We sought the strain along [010] under uniaxial stress at which the volume per atom of TaNbCN (Cm) reached 10.482 Å³ to within 0.010 Å³, using PBEsol calculations in VASP. The search was limited to the settings for which runs were possible, namely -3.6, -2.4, -1.2 and 0 %.

A first run at 0 % gave 10.680 Å³. Because stretching a crystal usually gives it more volume, and the value so far was too high, we moved to −2.4 %. It gave 10.553 Å³.

A linear estimate from the last two runs put the target near −3.7 %, so we ran at −3.6 %, the closest setting available. It gave 10.486 Å³. This was within the tolerance, and the search ended after three runs.